Among 11 crystals of space group Cm, we look for a mean nearest-neighbour distance of 2.208 Å, within 0.030 Å. One candidate at a time, PET-OMat-S+D3(BJ) calculations in UPET 0.3.1 give the mean nearest-neighbour distance.

The known mean atomic mass of every candidate appears in the following table.

```
candidate,mean atomic mass (u)
InBi2SbSe6,113
ZnCd6Te6S,110
CsAuBr2Cl,105
W2Se3S,106
ZrHfSn4Se4S8,73
AlGa4As5,68
InBi2SbTe4Se2,132
AlGaO3,29
Zr2Hf3SeS9,72
Bi3SbTe6,151
Sc5GaInN7,36
```

The choice of candidates follows earlier results for crystals of space group Cm, in which those with a higher mean atomic mass mostly show a larger mean nearest-neighbour distance.

The first candidate is InBi2SbTe4Se2, and its mean nearest-neighbour distance comes out as 2.930 Å.

We need a lower result, so we take Sc5GaInN7, with a lower mean atomic mass of 36 u. The calculation gives 2.205 Å.

The search therefore ends with this crystal as the one we are looking for.